## The biaxial strain in the (001) plane at which K2BrCl (P4/mmm) reaches a given effective hole mass

We look for the biaxial strain in the (001) plane that brings the effective hole mass of K2BrCl (P4/mmm) to 1.464 mₑ. A deviation of 0.007 mₑ is allowed. The method is r2SCAN+rVV10, in the unnamed code. We can run the calculation at -1, 0, +1 and +2 % only.

First run: 0 %. Result: 1.411 mₑ. This is too low. One run does not show which way to go. So a second run is made at +1 %. It gives 1.461 mₑ. That is close enough. The search took two runs.